This section searches 12 crystals of space group Fm-3m that contain oxygen for a lattice parameter a of 7.816 Å, with a tolerance of 0.020 Å. We compute the lattice parameter a of one candidate after another with MACE-MPA-0 in MACE.

Each candidate comes with a known mean atomic mass, listed here.

| candidate | mean atomic mass (u) |
|---|---|
| Sr2MgIrO6 | 48.78 |
| TiCd2SiO6 | 39.68 |
| K2TaNbO6 | 44.80 |
| Ca2CrReO6 | 41.44 |
| SrZr2PbO6 | 57.33 |
| SrPb2TeO6 | 72.56 |
| Cs2TaNbO6 | 63.57 |
| Ba2ZnSO6 | 46.81 |
| ZrNbPb2O6 | 69.45 |
| Rb2TaNbO6 | 54.08 |
| Ba2AlOsO6 | 58.79 |
| Sr2NbAuO6 | 56.11 |

Within crystals of space group Fm-3m that contain oxygen, a crystal with a higher mean atomic mass mostly also has a larger lattice parameter a, according to earlier results. The choice of the next candidate rests on this.

We take Sr2MgIrO6 first and obtain a lattice parameter a of 7.980 Å. We are above the target and move to Ca2CrReO6, whose mean atomic mass of 41.44 u is lower. This gives 7.824 Å. Here the result agrees with the target of 7.816 Å, which identifies this crystal as the one sought.